**The biaxial strain in the (10-10) plane that gives GaAlN2 (P3m1) a chosen band gap**

The task is to find a biaxial strain in the (10-10) plane for GaAlN2 (P3m1). At that biaxial strain in the (10-10) plane, the band gap should be 2.673 eV, within 0.008 eV. Calculations with PBE in ABINIT 10.8.3 answer this. The settings at which a calculation may be performed are restricted to -2.4, -1.6, -0.8 and 0 %.

The first result is 2.613 eV. It comes from the run at 0 %. The first run used a setting at one end of the range. Its result was too low. Only settings on one side remain. The next run uses -1.6 %. It gives 2.725 eV. A straight line through the last two runs reaches the target at about -0.86 %. The nearest available setting is -0.8 %. It gives 2.673 eV. The value is close enough to the target. No further runs are needed.